The task is to identify which of 13 crystals that contain silver reaches a band gap of 2.849 eV within 0.100 eV. Calculations with HSE06@PBE in GPAW 26.7.0 treat one candidate at a time. All calculations start from structures relaxed beforehand with PBEsol.

The candidates and their known mean atomic mass are listed in the table below.

<table>
<tr><th>candidate</th><th>mean atomic mass (u)</th></tr>
<tr><td>MgAg2C2O6 (R-3)</td><td>33</td></tr>
<tr><td>NaAgCl2 (P4/mmm)</td><td>50</td></tr>
<tr><td>AgCl (CsCl type)</td><td>72</td></tr>
<tr><td>AgNO3 (R-3c)</td><td>34</td></tr>
<tr><td>Na3AgS2 (Ibam)</td><td>40</td></tr>
<tr><td>NaAg2IBr2 (P3m1)</td><td>88</td></tr>
<tr><td>AgNbO3 (C2/m)</td><td>50</td></tr>
<tr><td>CaAgTeF (P4/nmm)</td><td>74</td></tr>
<tr><td>Li3AgH4F8 (R-3m)</td><td>18</td></tr>
<tr><td>LuZnAgP2 (P3m1)</td><td>82</td></tr>
<tr><td>KAg2SbTe4 (I-42m)</td><td>111</td></tr>
<tr><td>CsKInAgCl6 (F-43m)</td><td>61</td></tr>
<tr><td>NaTaNbAgO6 (R3)</td><td>50</td></tr>
</table>

For crystals that contain silver, earlier results indicate that the mean atomic mass and the band gap mostly move in opposite directions: a higher mean atomic mass tends to accompany a smaller value of band gap. The choice of candidates follows this.

The calculation for LuZnAgP2, taken first, yields 1.018 eV.

Too low a value calls for a lower mean atomic mass, so Na3AgS2 (40 u) follows. It gives 3.296 eV.

To bring the value down, the next candidate is NaAgCl2, with a higher mean atomic mass of 50 u. Its result is 2.797 eV.

With this result the search for a crystal matching 2.849 eV is complete.